# A screen of crystals of space group Pm that contain oxygen by volume per atom

The aim is to find, among 12 crystals of space group Pm that contain oxygen, a crystal with a volume per atom of 15.386 Å³ within 0.300 Å³. Candidates are calculated one after another with SevenNet-l3i5 in SevenNet.

For every candidate, the mean atomic mass is known in advance and given below.

\begin{tabular}{lr}
\hline
candidate & mean atomic mass (u) \\
\hline
Ta3VO10 & 53.84 \\
HfTiV2O8 & 38.02 \\
ZrNb2Pb3O9 & 69.51 \\
Zn6AlGa3O12 & 37.29 \\
Li4TaNb3Ge4O20 & 34.31 \\
TaNb5S4O4 & 59.84 \\
ZrHf2TiO8 & 52.01 \\
MgZn3O4 & 35.56 \\
Mg2Ge3Sn3O8 & 46.91 \\
BaCdSeO & 86.18 \\
La2YAlO6 & 48.97 \\
Mg2Sc2AlGaO8 & 25.94 \\
\hline
\end{tabular}

Earlier results indicate that, for crystals of space group Pm that contain oxygen, the volume per atom is mostly larger where the mean atomic mass is higher. The choice of candidates follows this pattern.

The search begins with Mg2Sc2AlGaO8. Its volume per atom is 11.329 Å³.

The result lies below the target. The next candidate therefore has a higher mean atomic mass: Mg2Ge3Sn3O8, at 46.91 u, which gives 15.012 Å³.

A linear estimate based on the last two results points to a mean atomic mass of about 49.04 u, and La2YAlO6, the nearest remaining candidate at 48.97 u, yields 17.221 Å³.

The search ends here without a match. From the results so far and the rule that guided the search, the wanted crystal should have a mean atomic mass between 46.91 u and 48.97 u, but none of the untried candidates falls in that range. The closest result came from Mg2Ge3Sn3O8, at 15.012 Å³.